Picking one of the crystals of space group Imm2 that contain sulfur by its minimum direct gap

Our goal is a crystal with a minimum direct gap of 0.57 eV, within 0.07 eV, among 10 crystals of space group Imm2 that contain sulfur. With PBEsol in the unnamed plane-wave code, we calculate one candidate at a time until we find one. The following table shows the formation energy for each candidate, as obtained in earlier calculations.

| candidate | formation energy (eV/atom) |
|---|---|
| MgHg2S3 | −0.60 |
| MgCdHg3S5 | −0.53 |
| ZnCd2SeS2 | −0.66 |
| ScGa2InS6 | −0.86 |
| Mg4CdSe4S | −1.11 |
| Mg2ZnCd2S5 | −0.98 |
| Cd3TeSeS | −0.51 |
| K4HfCS6 | −0.96 |
| Mg2Zn2CdS5 | −1.02 |
| MgCd2SeS2 | −0.85 |

Since earlier results for crystals of space group Imm2 that contain sulfur show that those with a higher formation energy mostly have a smaller minimum direct gap, we let the formation energy guide our choice.

The calculation for Cd3TeSeS, our first candidate, yields 0.44 eV. The result lies below the target. Following the rule of thumb, we pick a crystal whose formation energy is lower, namely MgCdHg3S5 (−0.53 eV/atom), and obtain 0.34 eV. The rule of thumb fails for MgCdHg3S5, whose result lies further from the target than before. The formation energy alone does not settle the matter, and we carry on. Since we are below the target, the next candidate should have a lower formation energy. We choose MgHg2S3, whose formation energy is −0.60 eV/atom, and get 0.54 eV. The calculation for MgHg2S3 gives 0.54 eV, within the tolerance, so we stop here after three runs.